# Finding the biaxial strain in the (001) plane that gives SiGe4Sn3 (Cm) a target mean nearest-neighbour distance

The question is at which biaxial strain in the (001) plane the mean nearest-neighbour distance of SiGe4Sn3 (Cm) reaches 2.527 Å, within 0.001 Å. I answered it with MACE-MPA-0 calculations in MACE. For this one, runs can be done at -1, -0.5, 0, +0.5 and +1 % and nowhere in between.

Starting at +1 %, the run gives 2.531 Å. At this point the result is too high. The physics helps here: stretching a crystal usually moves its atoms apart. So 0 % is the sensible next step, and it returns 2.523 Å.

From the last two results, a straight line hits the target at roughly +0.50 %. The nearest setting, +0.5 %, gives 2.527 Å. That is within the tolerance, so the search stops here.